The aim was to find, among 10 crystals of space group R-3m, one whose maximum zone-centre phonon frequency without LO shift is 231.22 cm⁻¹ to within 10.00 cm⁻¹. I used PET-OMat-S in UPET 0.3.1 and calculated one candidate at a time. Values of the bulk modulus from earlier calculations are available for all candidates. They are listed here.

| candidate | bulk modulus (GPa) |
|---|---|
| LiY3Cd2Pd2 | 49.7 |
| HfNb3N4 | 269.6 |
| ZnAl4 | 73.9 |
| PrY | 34.0 |
| Ti2Fe4GeC | 215.3 |
| Ge5TeSe2S2 | 55.0 |
| Zr2Ta3 | 133.3 |
| CoRuMo4 | 202.9 |
| NiCuTe2 | 78.9 |
| TaB2 | 264.9 |

Among crystals of space group R-3m, earlier results show that those with a higher bulk modulus mostly have a higher maximum zone-centre phonon frequency without LO shift. I used this to guide the choice.

My first calculation was for Zr2Ta3. The result is 156.18 cm⁻¹. Too low, so I looked for a higher bulk modulus and took CoRuMo4 (202.9 GPa). The result is 230.77 cm⁻¹. I therefore take this crystal as the answer to the search, after two runs in total.